Problem: at which pressure does the lattice parameter b of Si11Ge3 (Imm2) reach 3.867 Å, to within 0.004 Å? This is answered by calculations with PBE in CP2K 2026.2. The runs are restricted to 0, 1.5, 3 and 6 GPa, and no other settings are available.

Starting at 6 GPa, the calculation gives 3.828 Å.

At present the value is too low. It is known that pressure usually shortens the lattice parameters, so the search moves to 3 GPa. This gives 3.865 Å.

This is within the tolerance of the target, so the search ends here.